**Searching crystals that contain boron for a wanted bulk modulus**

Among 8 crystals that contain boron, we want one whose bulk modulus comes to 241.8 GPa, within 5.0 GPa. The calculations use LDA in Quantum ESPRESSO, one candidate at a time.

Before we start, it helps to look at the formation energy of each candidate. These values come from earlier calculations:

| candidate | formation energy (eV/atom) |
|---|---|
| Hf2VB6 (R-3m) | -0.93 |
| BAs (zinc blende) | -0.02 |
| ScZr2B6 (R-3m) | -1.05 |
| AlB3As2P2 (R3m) | -0.14 |
| B2PN (P-6m2) | 0.06 |
| B6Sb5P (P3m1) | 0.32 |
| BN (R3m) | -1.53 |
| Sc2ZrB6 (R-3m) | -0.98 |

Here is a helpful pattern from earlier results: among crystals that contain boron, the bulk modulus mostly falls as the formation energy rises. So we let the formation energy guide our choice.

Our first candidate, AlB3As2P2, gives 128.3 GPa. We are below the target, which points to a lower formation energy. The next candidate is ScZr2B6, with a formation energy of -1.05 eV/atom, and it gives 245.1 GPa. This crystal meets the target of 241.8 GPa, so no more candidates need to be checked. In total the search took two runs.